The question for BP (zinc blende) is at which biaxial strain in the plane normal to [001] its shortest interatomic distance reaches 1.974 Å, within 0.002 Å. We are answering it with PBE calculations in the unnamed code. The available settings are -2.5, -2, -1, 0, +1 and +1.5 %, and nothing in between can be run.

The first run, at -1 %, gives 1.959 Å. Our current value is too low, and stretching a crystal usually moves its atoms apart. That tells us which side to search, so the next setting was +1 %, giving 1.980 Å. A linear estimate from the last two runs points to about +0.43 %. The nearest available setting is 0 %, and it gives 1.969 Å. No setting meets the tolerance. The neighbours 0 % and +1 % bracket the target of 1.974 Å, with 0 % nearer at 1.969 Å. Drawing a straight line between their results, we would expect 1.974 Å at about +0.45 %.